Goal of this workflow: among 11 films that contain silicon, find one whose work function is within 0.03 eV of 4.51 eV. The candidates are calculated one at a time in the unnamed plane-wave code at the PBEsol level.

For reference, the candidates and their mean nearest-neighbour distances from earlier calculations are:

```
candidate        crystal structure                     film  mean nearest-neighbour distance (Å)
TiSi2(001)                    Fddd                   17.0 Å                                2.511
Fe2Si(11-20)                 P-3m1                    7.8 Å                                2.346
NiPdSiGe(001)                 P2_1                   11.1 Å                                2.367
Co2PtSi6(10-10)              P-3m1                    6.6 Å                                2.279
ZrNi2Si2(100)               I4/mmm                    9.3 Å                                2.340
Ta2Si(101)                       –  10 Å, Si at the surface                                2.565
ZrTiSi4(010)                  Amm2                    5.4 Å                                2.507
HfSi4C5(100)                   I-4                    3.5 Å                                1.771
Co2Pd4Si3(010)                Amm2                   15.5 Å                                2.333
Cu2SiTe3(100)                 Imm2                    8.4 Å                                2.509
TiWSi2Ge2(110)                F222                    8.2 Å                                2.525
```

For films that contain silicon, earlier calculations suggest that as mean nearest-neighbour distance rises, work function tends to fall. The choice of the next candidate follows this trend. To begin, we calculate Fe2Si(11-20) and obtain 4.99 eV. We need to come down, so we try Ta2Si(101), whose mean nearest-neighbour distance of 2.565 Å is larger. The calculation gives 4.07 eV. The last two results, joined by a straight line, point to a mean nearest-neighbour distance near 2.460 Å. Running ZrTiSi4(010), whose mean nearest-neighbour distance of 2.507 Å is the nearest among those left, gives 4.44 eV. Too low, so we pick a candidate with a smaller mean nearest-neighbour distance. NiPdSiGe(001) has 2.367 Å and gives 4.61 eV. This is where the search stops. Judging by the results and the guiding rule, a matching crystal would have a mean nearest-neighbour distance somewhere between 2.367 Å and 2.507 Å. Among the candidates not yet tried, none lies there. The closest result so far is 4.44 eV, for ZrTiSi4(010).